We look for the share of Sc replaced by Ga at which ScN (rock salt) has a density of 7.437 g/cm³. A deviation of up to 0.200 g/cm³ is accepted. Each run is a PBEsol calculation with VASP. Runs can be done at 0, 25, 50, 75 and 100 % and nowhere else. Any answer has to come from one of these settings.

We start at 0 %. The result is 4.378 g/cm³. Run one sat at the edge of the available settings. The value it gave was too low. So the search can only move one way from here. Next up is 50 %, which gives 5.658 g/cm³. Not far enough yet. Continuing in the same direction, we try 100 %. This gives 7.387 g/cm³. That is within the tolerance of the target. The search ends here.